The lattice parameter a of LiAlO2 (R-3m) as a function of share of Al replaced by Ga

Using SevenNet 0.13.0 with SevenNet-0, we search for the share of Al replaced by Ga giving LiAlO2 (R-3m) a lattice parameter a of 2.853 Å, within 0.008 Å. We can run at 0, 33.3, 66.7 and 100 % only.

First, at 100 %: 2.955 Å. Starting from an extreme setting left just one direction open once the first value proved too high. Next in line is 33.3 %, which yields 2.870 Å. The step went the right way but not far enough, so we go on to 0 %. It gives 2.828 Å. Closest to 2.853 Å is 33.3 %, with 2.870 Å, but it still lies outside the tolerance, as does its neighbour in the pair 0 % and 33.3 %. The target lies between their results. Drawing a straight line between them, it would be met at about 20 %.